In this example, the share of Se replaced by Te is sought at which the formation energy of GaAg2BSe4 (I-4) reaches -0.23 eV/atom, within 0.01 eV/atom. The question is answered by calculations with PBEsol in GPAW. It should be kept in mind that runs are possible at 0, 25, 50, 75 and 100 % and at no other settings.

A value of -0.02 eV/atom is found in the first run, which is made at 100 %. A value that is too high was found at the first setting, which lies at the edge of the available range. All remaining candidates are on one side of it. 75 % is therefore chosen, and the result is -0.07 eV/atom. The last step went in the right direction but not far enough. The next run is therefore made further on, at 50 %, and gives -0.12 eV/atom.

Moving in the same direction as before, the next run is made at 25 %. This is done because the last step went the right way but not far enough. It gives -0.18 eV/atom. From the last two runs, a straight line gives about 4 % for the target. The closest available setting, 0 %, is chosen, and -0.24 eV/atom is found. The target is therefore met within the tolerance, and the search ends here after five runs.